**The volume per atom of Sb (R-3m) as a function of biaxial strain in the (0001) plane: locating a target value**

The question is at which biaxial strain in the (0001) plane the volume per atom of Sb (R-3m) reaches 31.60 Å³, within 0.02 Å³. We answer it with PET-MAD-S 1.6 calculations in UPET. Each run must use one of the settings -0.5, 0, +0.5 and +1 %. Other settings are not available.

At 0 %, the first calculation gives 31.69 Å³.

Known from physics: stretching a crystal usually gives it more volume. With the current value too high, the search moves to -0.5 % and obtains 31.59 Å³. The result is within the tolerance, which completes the search. In total we made two runs.